Target: a maximum zone-centre phonon frequency without LO shift of 421 cm⁻¹, within 6 cm⁻¹, among 9 crystals of space group P-6m2. Candidates are computed one by one using rVV10 in the unnamed code. The mean nearest-neighbour distance of each candidate is known from earlier calculations and listed below.

```
candidate  mean nearest-neighbour distance (Å)
ZnSnS2                                  2.4554
MoSnS4                                  2.5404
NbVS4                                   2.4484
TiWTe2S2                                2.6370
CdZnS2                                  2.4012
NbWTe4                                  2.8041
YPbAsI2                                 3.0947
TiPBr                                   2.5342
InS                                     2.5666
```

Following earlier results for crystals of space group P-6m2, in which a larger mean nearest-neighbour distance mostly came with a lower maximum zone-centre phonon frequency without LO shift, the choice is made accordingly.

Starting with TiWTe2S2, the maximum zone-centre phonon frequency without LO shift comes out as 386 cm⁻¹. Too low. Next is TiPBr, with the smaller mean nearest-neighbour distance of 2.5342 Å, giving 420 cm⁻¹. The target, 421 cm⁻¹, is met within tolerance, so the search ends with this crystal after two runs.